This brief records a search for the pressure that brings the minimum optical phonon frequency of In2AsP (P-4m2) to 61.82 cm⁻¹, to within 0.40 cm⁻¹, using PBEsol as implemented in CP2K 2026.2. Results can be obtained at 0, 1, 2 and 4 GPa. Intermediate or additional settings are not available.

The run at 0 GPa returns 63.56 cm⁻¹. An extreme setting was used for the first run, and the resulting value exceeded the target. The remaining settings all lie on one side of it. Of these, 1 GPa came next and gave 61.64 cm⁻¹. This lies within the tolerance, and the search ends here. An interpolation between the runs places the exact value of 61.82 cm⁻¹ at approximately 0.91 GPa.